Calculations with r2SCAN in the unnamed code were used to find the biaxial strain in the (100) plane giving Si5GeN8 (I-4) a minimum direct gap of 4.290 eV, within 0.030 eV. Runs were possible only at the following settings: 0, +1.5, +3 and +4.5 %.

The run at +3 % came first and gave 4.101 eV. Too low so far. One run alone could not show the direction, and a second was made at +4.5 %, with 3.815 eV. A linear estimate from the last two runs put the target at about +2.0 %. The run was made at +1.5 %, the nearest available, and gave 4.309 eV. That met the target of 4.290 eV within the tolerance, so the search stopped.